Calculations with EAM in LAMMPS determine at which biaxial strain in the (100) plane the volume per atom of Fe6Co6NiPt (P4mm) comes to 11.442 Å³ within 0.005 Å³. The available settings are limited to -0.5, 0, +0.5 and +1 %.

The first run, at 0 %, gives 11.454 Å³.

So far the result is too high. From physics, stretching a crystal usually gives it more volume. This points to -0.5 %, and the run gives 11.428 Å³. The target of 11.442 Å³ falls between the results of the adjacent settings -0.5 % and 0 %. Both miss the tolerance, so the search finds no suitable setting. The best of the two is 0 %, which gives 11.454 Å³, and a straight line between the results meets the target at about -0.23 %.